# Finding the share of Y replaced by Ti at which Y3AlN4 (P-43m) reaches a target density

The question: at which share of Y replaced by Ti does the density of Y3AlN4 (P-43m) reach 4.538 g/cm³, within 0.020 g/cm³? We answer it with PET-MAD-S 1.6 calculations in UPET. Only 0, 33.3, 66.7 and 100 % can be used as settings.

The first run is at 100 %. It gives 4.037 g/cm³. As the first run was made at an end of the range and fell short, there is just one direction left to explore. Trying 66.7 % gives 4.295 g/cm³. The linear estimate from the last two runs is about 35 %. We take 33.3 %, the closest available setting. The result is 4.456 g/cm³. The value moved the right way. It is still short of the target. At 0 %, further on, it is 4.529 g/cm³. That is close enough to 4.538 g/cm³. We stop here.